Setting the lattice parameter a of SrCuO2 (Cmcm): a search over share of Sr replaced by Ba

Search over share of Sr replaced by Ba for SrCuO2 (Cmcm). Goal: lattice parameter a 3.9939 Å ± 0.0200 Å. Each run uses MACE-MPA-0 in MACE. Runs are available only at 0, 25, 50, 75 and 100 %.

The search begins at 75 %, with a result of 3.9136 Å. The value is too low, and one run does not show the direction. A second run at 100 % gives 3.9877 Å. The result lies within tolerance. Total: two runs.